To locate the biaxial strain in the (001) plane at which Mg2Zn3CdO6 (Pmmm) attains a band gap of 1.484 eV within 0.009 eV, we performed r2SCAN calculations in VASP 6.6.1 at several settings. Only the settings -1.6, -0.8, 0, +0.8 and +1.6 % are admissible in the runs, which means that the search proceeds over these values alone.

At 0 %, the starting point of the search, the result is 1.555 eV.
The result lies above the target. One run alone does not reveal the direction in which to move, so we try +1.6 % next and obtain 1.417 eV.
Drawing a straight line through the two most recent results, we estimate that the target is reached near +0.82 %. We therefore run at +0.8 %, the closest available setting, and obtain 1.488 eV.
This lies within the tolerance around the target of 1.484 eV, so the search ends here after three runs.